# Target effective electron mass within crystals that contain selenium

This search goes through 11 crystals that contain selenium, one at a time, until one shows an effective electron mass of 0.53 mₑ within 0.02 mₑ. Method: PBE+D3(BJ) in the unnamed plane-wave code. Each candidate and its minimum direct gap, computed earlier:

| candidate | structure | minimum direct gap (eV) |
|---|---|---|
| WMoSe4 | P-6m2 | 1.333 |
| Hf3SeS5 | P3m1 | 1.323 |
| GaInSe2 | P6_3mc | 0.409 |
| Hf2SeS3 | P3m1 | 1.339 |
| GaInSe2 | Cm | 0.468 |
| AlCuSe2 | R-3m | 1.726 |
| GaInSe2 | P-3m1 | 0.419 |
| Y2SeS2 | P-3m1 | 1.913 |
| W2TeSe3 | P-3m1 | 0.951 |
| Ga8Te2Se3S3 | P3m1 | 0.550 |
| Sn3SeS5 | P3m1 | 1.199 |

Earlier results for crystals that contain selenium show that those with a larger minimum direct gap mostly have a larger effective electron mass. This guides the choice.

1. A first calculation for GaInSe2 (P6_3mc) gives 0.08 mₑ.
2. That is below the target, so the next candidate should have a larger minimum direct gap: Hf3SeS5, whose minimum direct gap is 1.323 eV. It gives 0.55 mₑ.

This is the crystal sought, and the search ends.